One at a time, candidates from 10 crystals that contain nitrogen are calculated with HSE06 in the unnamed code, until one shows a band gap of 5.751 eV within 0.200 eV. All structures used here had previously been relaxed with r2SCAN+rVV10.

The table below gives the mean atomic mass of every candidate, which is known in advance.

```json
[
  {"candidate": "BN (P-6m2)", "mean atomic mass (u)": 12.41},
  {"candidate": "In2BrN (P-6m2)", "mean atomic mass (u)": 80.89},
  {"candidate": "InBN2 (P-3m1)", "mean atomic mass (u)": 38.41},
  {"candidate": "BN (zinc blende)", "mean atomic mass (u)": 12.41},
  {"candidate": "Ga2IN (P-6m2)", "mean atomic mass (u)": 70.09},
  {"candidate": "GaB2PN2 (Amm2)", "mean atomic mass (u)": 25.06},
  {"candidate": "CuCNO (Cm)", "mean atomic mass (u)": 26.39},
  {"candidate": "PdN2O6 (P2_1/c)", "mean atomic mass (u)": 25.60},
  {"candidate": "BN (Fmm2)", "mean atomic mass (u)": 12.41},
  {"candidate": "In2IN (P-6m2)", "mean atomic mass (u)": 92.64}
]
```

Earlier results for crystals that contain nitrogen show that those with a higher mean atomic mass mostly have a smaller band gap. This guides the choice of the next candidate.

The search starts with InBN2, whose band gap comes out as 0.000 eV.

That is too low, so a crystal with a lower mean atomic mass comes next: BN (P-6m2), whose mean atomic mass is 12.41 u. It gives 5.665 eV.

With this result the target is met, and the search among the crystals is complete.